This search covers 8 crystals of space group R3m that contain arsenic. The goal is a minimum direct gap of 1.8 eV within 0.1 eV, and we calculate candidates one at a time using PBE0 in VASP 6.6.1. The crystal structures used here had been relaxed beforehand with PBEsol. The following table gives the known mean atomic mass of each candidate.

| candidate | mean atomic mass (u) |
|---|---|
| AlGa3Sb3As | 85 |
| In2AsP | 84 |
| Al4AsP3 | 34 |
| Ga2AsP | 61 |
| Al3GaAs2P2 | 45 |
| Al4Sb3As | 69 |
| Al5As4P | 47 |
| Al2AsP | 40 |

Past results for crystals of space group R3m that contain arsenic point the way: a higher mean atomic mass has mostly come with a smaller minimum direct gap, and the choice follows from that. The first candidate is Al4AsP3, and its minimum direct gap comes out as 3.7 eV. Being too high, this points towards a higher mean atomic mass. The candidate Al4Sb3As, with a mean atomic mass of 69 u, gives 1.8 eV. So this is the one, and no further candidates need checking.